The question was which pressure brings the lattice parameter a of Nb (bcc) to 3.277 Å, give or take 0.002 Å. I answered it with PBE runs in SIESTA. We can only run it at 0, 2, 4 and 6 GPa.

The starting point was 0 GPa, which gave 3.314 Å. The value is too high. From physics, pressure usually shortens the lattice parameters. So the next run uses 2 GPa. The result is 3.301 Å.

Drawing a straight line through the last two points gives about 5.7 GPa. The closest I could run was 6 GPa, which gave 3.278 Å. This lies within the tolerance of the target. The search took three runs.